**A crystal with a chosen maximum zone-centre phonon frequency without LO shift among crystals that contain tin**

Aim: find which of 11 crystals that contain tin has a maximum zone-centre phonon frequency without LO shift of 853.22 cm⁻¹, within 30.00 cm⁻¹. The maximum zone-centre phonon frequency without LO shift is calculated with LDA in VASP 6.6.1, one candidate at a time.

Earlier calculations give the volume per atom of each candidate. The table lists them.

```
candidate     structure  volume per atom (Å³)
Si3Ge4Sn           Pmm2                 22.64
Cd2Sn2Se3S          R3m                 23.12
Sn2SeS           P4/mmm                 24.47
SnPbSeS          P4/mmm                 25.41
SnC         zinc blende                 15.63
CaHf2SnO6          Amm2                 13.47
Si4GeSn5           Imm2                 26.54
SnSiO4             Cmmm                  9.75
SiGe2Sn           P-4m2                 24.06
GeSnSe2              Cm                 23.39
Sr2TiSnO6          I4/m                 12.19
```

Earlier data on crystals that contain tin: volume per atom and maximum zone-centre phonon frequency without LO shift mostly move in opposite directions. So a larger volume per atom points to a lower maximum zone-centre phonon frequency without LO shift. This guides the selection.

Run 1 is for SnPbSeS. It gives 118.02 cm⁻¹. Too low. So the next candidate has a smaller volume per atom. This is Sr2TiSnO6, at 12.19 Å³. Result: 808.30 cm⁻¹. A linear estimate places the target near a volume per atom of 11.33 Å³. The next candidate is SnSiO4 (9.75 Å³), the closest of those remaining, with a result of 846.76 cm⁻¹. It matches 853.22 cm⁻¹ within the tolerance. The search ends with this crystal.